## Searching crystals that contain selenium for a target maximum atomic spin moment

Among 13 crystals that contain selenium, I look for a maximum atomic spin moment of 4.29 μB within 0.20 μB. Each candidate is calculated in turn with PBE+U in VASP 6.6.1.

The table gives the volume per atom of every candidate, as obtained in earlier calculations.

| candidate | structure | volume per atom (Å³) |
|---|---|---|
| RbCrSe2O8 | P-3m1 | 17.84 |
| Cr2SeO6 | P4_2/mnm | 10.16 |
| Gd2SeS2 | Pnma | 23.74 |
| CsVSe2O6 | Cc | 18.91 |
| CrSeO5 | P4/n | 11.56 |
| Ba2NiSeO6 | Fm-3m | 12.94 |
| GdIn8TlSe6 | I4/m | 29.62 |
| Li2V3SeO8 | R-3m | 11.05 |
| Cr2CuSe2O10 | C2/m | 15.57 |
| EuHgSnSe4 | Ama2 | 30.45 |
| NiSeO3F | P2_1/c | 12.90 |
| Cr3Ag2Se6O18 | P-1 | 15.51 |
| Na2FeSe2O8 | C2/c | 14.41 |

Among crystals that contain selenium, a larger volume per atom has mostly gone with a larger maximum atomic spin moment in earlier results, and I rely on this to choose among the candidates. I begin with CsVSe2O6 and find a maximum atomic spin moment of 1.89 μB. Too low. A crystal with a larger volume per atom comes next, namely GdIn8TlSe6 at 29.62 Å³, which gives 6.87 μB. Drawing a straight line through the two most recent results, I place the target at a volume per atom of about 24.07 Å³. Among those left, Gd2SeS2 (23.74 Å³) lies nearest and gives 6.87 μB. I stopped the search once no untried candidate remained with volume per atom between 18.91 Å³ and 23.74 Å³, the range implied by my results and by the search rule. In total I made three runs. The closest I came was CsVSe2O6's 1.89 μB.